Question: which of 11 crystals of space group Cm that contain arsenic has a band gap of 0.63 eV, within 0.04 eV? The band gap is calculated for one candidate at a time with PBEsol in VASP 6.6.1.

Known in advance for all candidates: the mean atomic mass.

```
candidate,mean atomic mass (u)
Ga5InSb4As2,91.69
Ga5In2Sb5As2,95.49
Sc4AsN3,37.10
Al2GaSb2As5,74.18
AlGa3InAs3P2,63.77
Al6Sb3AsP2,55.34
Ba2Mg4Bi3As,107.37
Al4Ga3As5P2,53.83
Nb2As3P,73.59
GaIn5As6,91.11
Ga5SbAs2P2,68.22
```

Earlier results for crystals of space group Cm that contain arsenic show that a higher mean atomic mass mostly goes with a smaller band gap. This guides the choice of the next candidate.

First run on Ga5InSb4As2: 0.00 eV.

Since the value is below the target, AlGa3InAs3P2 follows, with its lower mean atomic mass of 63.77 u. It gives 0.88 eV.

Linear estimate from the last two results: mean atomic mass about 71.70 u. Closest remaining candidate Nb2As3P (73.59 u) gives 0.00 eV.

Straight-line estimate: mean atomic mass 66.56 u. Next: Ga5SbAs2P2, at 68.22 u. Result 0.49 eV.

No crystal found. The results and the search rule place the mean atomic mass of the wanted crystal between 63.77 u and 68.22 u. None of the remaining untried candidates lies in that interval. Nearest value: 0.49 eV, for Ga5SbAs2P2.